# Finding the thickness of a film with (100) faces at which AlAg8 (I4/mmm) reaches a target mean nearest-neighbour distance

Find the thickness of a film with (100) faces at which AlAg8 (I4/mmm) has a mean nearest-neighbour distance of 2.838 Å, within 0.003 Å. The runs use EAM in LAMMPS. Only the settings 4.3, 8.5, 12.8 and 17.1 Å can be used for runs.

The first run, at 8.5 Å, gives 2.821 Å. One run below the target fixes no direction, so a second is made at 17.1 Å, giving 2.847 Å. Between 8.5 Å and 17.1 Å the result crosses the target, so the next setting is 12.8 Å. It gives 2.836 Å. Within tolerance at 12.8 Å, with 2.836 Å. Total: three runs.